This section searches for the strain along [11-20] under uniaxial stress that gives Mo2TeSe3 (P3m1) a minimum direct gap of 1.169 eV, with a tolerance of 0.010 eV. All runs use PBE+D3(BJ), as implemented in VASP. Calculations are available only at -2.4, -1.2, 0, +1.2 and +2.4 %.

The first run, at 0 %, gives 1.118 eV. This is too low, and one run does not show in which direction to go, so a second run is made at +2.4 %. It gives 1.011 eV. A linear estimate from the last two runs places the target near -1.1 %. The closest setting that can be run is -1.2 %, and it gives 1.171 eV. At -1.2 %, with 1.171 eV, the result lies within the tolerance, and the search ends after three runs.